This section follows a search for the strain along [010] under uniaxial stress at which the uniaxial stress of BaSrCl2F2 (Imma) equals 0.564 GPa within 0.060 GPa, using PBE+D3(BJ) in CP2K. The calculations can only be run at the following settings: -1, -0.5, +0.5 and +1 %.

A first calculation at -1 % yields -0.575 GPa. Our current result is too low. We know from physics that more stretching needs more tensile stress. This points to -0.5 % as the next setting, and the calculation gives -0.280 GPa. The linear estimate from the last two runs is about +0.93 %. The nearest available setting is +1 %, and there the value is 0.539 GPa. This is within the tolerance of the target, so the search ends here.